Search among crystals of four elements for a crystal with a specified formation energy

Among 10 crystals of four elements, the aim was to find one with a formation energy of -3.297 eV/atom within 0.100 eV/atom. The formation energy was calculated for one candidate at a time with PBEsol in CP2K.

The table below gives the volume per atom for each candidate, as obtained in previous calculations.

| candidate | volume per atom (Å³) |
|---|---|
| Sr2ZrTiO6 (I4/m) | 12.9 |
| La2In3Sn2Pb (Pmmm) | 27.5 |
| LiCdPtSn (F-43m) | 17.7 |
| CaMgC2O6 (R-3) | 10.9 |
| Lu2GaInO6 (P-6m2) | 12.9 |
| GeSnTeSe (R3m) | 27.3 |
| VW2Si3Ge3 (I4mm) | 14.1 |
| BaSr2Ti3O9 (P3m1) | 12.2 |
| Sr2TiSnO6 (Amm2) | 13.0 |
| ZrHfMo2N4 (Pmm2) | 10.7 |

Candidates were selected using the trend found earlier for crystals of four elements: a larger volume per atom mostly came with a higher formation energy.

The initial candidate, GeSnTeSe, gave a formation energy of -0.288 eV/atom. The next candidate, BaSr2Ti3O9, was chosen for its smaller volume per atom of 12.2 Å³, because the previous value was too high. It gave -3.241 eV/atom. This matched the target of -3.297 eV/atom within the tolerance, so this crystal was the one being looked for.